## Picking out one of the crystals of space group P3m1 with a given transverse speed of sound

The task is to find, among 13 crystals of space group P3m1, a crystal with a transverse speed of sound of 1.281 km/s, to within 0.100 km/s, calculating one candidate at a time with PET-OMat-S in UPET 0.3.1.

Here is the mean atomic mass for each candidate, known before we start:

| candidate | mean atomic mass (u) |
|---|---|
| HfTaNbN3 | 82.39 |
| Mn2Co5Pt3 | 98.98 |
| Zr2HfTaNb2N6 | 67.65 |
| Zn2HgTe2Se | 110.92 |
| AlInAsP | 61.92 |
| Al3GaB2N6 | 21.36 |
| Co3Ni4Ge4 | 63.83 |
| TaSi3C4 | 39.16 |
| AlNiPt | 93.58 |
| Li18Ga5Si3 | 21.45 |
| Zn2CdHgO4 | 63.47 |
| ZnHg2Te2S | 125.64 |
| HfMoN2 | 75.61 |

Among earlier results for crystals of space group P3m1, those with a higher mean atomic mass mostly have a lower transverse speed of sound, so that is what guides the choice here.

1. Beginning with Zn2CdHgO4, we get a transverse speed of sound of 1.882 km/s.
2. The value lies above the target. A crystal with a higher mean atomic mass should help, so HfMoN2 (75.61 u) is next, giving 3.606 km/s.
3. That went the wrong way: HfMoN2 takes us further from the target, which shows the mean atomic mass alone doesn't decide it. We keep going. We're above the target, so we pick Zn2HgTe2Se, whose mean atomic mass of 110.92 u is higher. That gives 1.272 km/s.

So this is the crystal we were looking for.